**Exercise: setting the volume per atom of ScTaGe2O6 (Fm-3m) by changing the pressure**

We want to know at which pressure the volume per atom of ScTaGe2O6 (Fm-3m) comes to 12.680 Å³, allowing 0.020 Å³ either way. r2SCAN calculations in VASP 6.6.1 will tell us. In this exercise, calculations are limited to 0, 1.5, 3 and 4.5 GPa.

The first run, at 0 GPa, gives 12.879 Å³.

The current value is too high. We know that pressure lowers the volume per atom. That points to 1.5 GPa as the next setting, and it gives 12.772 Å³.

From a straight line through the last two points, the target should lie near 2.8 GPa. The closest setting we can use is 3 GPa, and there the result is 12.669 Å³.

We are within the tolerance now, so the search stops here after three runs.